## Finding the biaxial strain in the (001) plane that gives Zr4Hf3N7 (C2/m) a chosen mean nearest-neighbour distance

Let's find the biaxial strain in the (001) plane at which the mean nearest-neighbour distance of Zr4Hf3N7 (C2/m) hits 2.2582 Å, within 0.0010 Å. We use MACE 0.3.16 with MACE-MPA-0 for each run. Keep in mind that runs are possible only at 0, +1, +2 and +3 %, and at no other setting.

At +1 %, our first calculation comes out at 2.2649 Å. Here the physics tells us where to go: stretching a crystal usually moves its atoms apart. Our value is too high, so we step to 0 % and get 2.2587 Å. This is close enough to 2.2582 Å, and we can stop after two runs.